Using rSCAN in VASP, we search for the share of In replaced by Pd that brings the lattice parameter a of In2Au (antifluorite) to 6.5068 Å, accepting any result within 0.0200 Å. The available settings are 0, 12.5, 50, 87.5 and 100 %, and any answer must come from this list.

The search begins at 0 %, with a result of 6.5919 Å.

The first run already used the setting at the end of the range, and its value came out too high. Only settings on one side remain, so the next run used 50 %, which gave 6.3006 Å.

A linear estimate from the two most recent runs gives about 15 %. The nearest available setting is 12.5 %, which yields 6.5062 Å.

That meets the target of 6.5068 Å within the tolerance, which ends the search after three runs.